## Search over thickness of a film with (111) faces for a target mean nearest-neighbour distance of W (bcc)

For W (bcc), the thickness of a film with (111) faces is varied until the mean nearest-neighbour distance is within 0.01 Å of 2.58 Å. All runs use PBEsol in GPAW 26.7.0. Calculations are available only at 3.6, 7.3, 10.9 and 14.6 Å.

The search starts at 14.6 Å, which gives 2.63 Å.

7.3 Å is run second. The first run used an extreme setting and gave too high a value, which leaves only settings on one side. The value for 7.3 Å is 2.58 Å. That lies within the tolerance, so no further runs are made.